The biaxial strain in the (001) plane that gives HfSiSe (P4/nmm) a chosen volume per atom

The task is to find the biaxial strain in the (001) plane that brings the volume per atom of HfSiSe (P4/nmm) to 17.37 Å³, within 0.04 Å³. Each run uses PBEsol in VASP. Runs are possible at -2, -1, 0, +1 and +2 % only.

A first run at 0 % returns 17.54 Å³. The current value is too high. It is known that stretching a crystal usually gives it more volume. This points the search to −1 %, and the run there gives 17.36 Å³.

With this result inside the tolerance, the search concludes after two runs. Between the runs, interpolation gives about −0.94 % for exactly 17.37 Å³.